Aim: a crystal among 11 crystals of space group R3m with a minimum optical phonon frequency of 62.1 cm⁻¹, within 2.0 cm⁻¹. Method: MACE-MPA-0 in MACE, one candidate at a time. Earlier calculations give the following bulk modulus for the candidates.

```
candidate	bulk modulus (GPa)
ZnGaIn3CdO8	132
KScPBr	37
Ga2In3AsN4	97
ErTlTeSe	34
LiInAsCl	27
ZrHf2NbO8	259
Zn4CdSeS4	61
Ga2B2Sb3P	71
Hf4TiCN4	271
TiTa2Co9	220
Si9C5	145
```

For crystals of space group R3m, earlier results show the bulk modulus and the minimum optical phonon frequency mostly rising together: a higher bulk modulus, a higher minimum optical phonon frequency. I choose the candidates with this in mind. For the first candidate, ZrHf2NbO8, the result is 81.9 cm⁻¹. Too high. The next candidate has a lower bulk modulus: Si9C5 (145 GPa). The result is 63.5 cm⁻¹. This is the crystal sought. The search is complete.